Goal of this search: a band gap of 4.62 eV for Ga3InO6 (R3), with a tolerance of 0.01 eV. The setting varied is biaxial strain in the (0001) plane. Calculations use PBE0@PBE in GPAW 26.7.0. The structures were relaxed beforehand with PBEsol, a different method. We may pick from -2.4, -1.6, -0.8 and 0 %. No other setting can be run.

The search begins at 0 %, with a result of 4.51 eV. At the end of the range, the first run gave a value that is too low. That leaves settings on one side only. Next is -1.6 %, which gives 4.72 eV. Draw a straight line through the last two results. It hits the target at about -0.84 %. We run the nearest setting, -0.8 %, and get 4.62 eV. It meets the tolerance. In total the search took three runs.